## A survey of crystals that contain antimony for a prescribed band gap

To find a crystal with a band gap of 0.69 eV, within 0.05 eV, among 12 crystals that contain antimony, the candidates are calculated successively with SCAN in VASP 6.6.1. The geometries were not optimised in this step, having previously been relaxed with r2SCAN. Known values of the mean atomic mass for all candidates are collected in the table below.

```
candidate,structure,mean atomic mass (u)
Cu2AuSb,F-43m,111.46
SiSb2O7,P6_3/m,38.36
In3SbAs2,I-4m2,102.68
In3SbAsP,Cm,95.35
Ge3Sb2Te3Se3,Cm,98.28
GaAlSb2,C2/m,85.06
Al2Ga4SbAs3P2,Cm,61.78
Ga6SbAs3P2,Cm,68.90
TaBi2SbO8,Pmmm,70.72
In5SbAs4,R3m,99.55
Al2GaInSbP3,P1,56.65
AlIn3SbP3,Pmm2,73.27
```

For crystals that contain antimony, earlier results suggest that a higher mean atomic mass usually accompanies a smaller band gap, and the candidates are chosen with this in mind.

The search begins with Al2GaInSbP3, whose band gap is calculated to be 0.96 eV.

The result lies above the target. A candidate with a higher mean atomic mass is therefore selected, namely Al2Ga4SbAs3P2, at 61.78 u, and its calculation yields 0.69 eV.

This identifies the crystal sought, and the search concludes after two runs.